### Minimum optical phonon frequency of NaS (P6_3/mmc) as a function of pressure

The aim is to find the pressure at which the minimum optical phonon frequency of NaS (P6_3/mmc) reaches 69.6 cm⁻¹, within 1.0 cm⁻¹. This is determined by calculations with PBE in VASP. The admissible settings for a run are limited to 0, 2, 4 and 6 GPa.

A first calculation at 0 GPa gives a value of 66.8 cm⁻¹.

The value from the first run was too low, and that run already used an extreme setting. So the search can only go one way. 4 GPa comes next and gives 86.2 cm⁻¹.

The target lies between the results at 0 GPa and 4 GPa, so the next run is made at 2 GPa, between them. It gives 69.7 cm⁻¹.

As this is within the tolerance of the target value, no further runs were made. The search required three runs.

Interpolation between the runs places exactly 69.6 cm⁻¹ at about 1.93 GPa.